This section determines the biaxial strain in the (001) plane required for IrMoO5 (Amm2) to reach a mean nearest-neighbour distance of 1.8745 Å within 0.0010 Å. All runs were performed in VASP at the r2SCAN level. Runs can be carried out at -2.4, -1.6, -0.8 and 0 % and at no other settings.

An initial calculation at 0 % resulted in 1.8848 Å. As the result is too high and stretching a crystal usually moves its atoms apart, the search was moved accordingly. With -0.8 %, 1.8751 Å was obtained. With this result inside the tolerance, the search was concluded after two runs.